Calculations with PBE in GPAW are used to determine the pressure at which Sr2HfSnO6 (P4/mmm) has a lattice parameter a of 4.1263 Å, to within 0.0020 Å. It should be kept in mind that the calculations were restricted to 0, 1.5, 3 and 4.5 GPa.

The search opens with a run at 0 GPa, which gives 4.1399 Å. The current value is too high, and the physics offers a clear guide here: pressure usually shortens the lattice parameters. Following this, the search turns to 3 GPa, where the value is 4.1140 Å. Fitting a straight line to the last two results gives an estimate of about 1.6 GPa. The nearest available choice is 1.5 GPa, where the calculation returns 4.1267 Å. With 4.1267 Å at 1.5 GPa, the target is met, and the search is complete after three runs.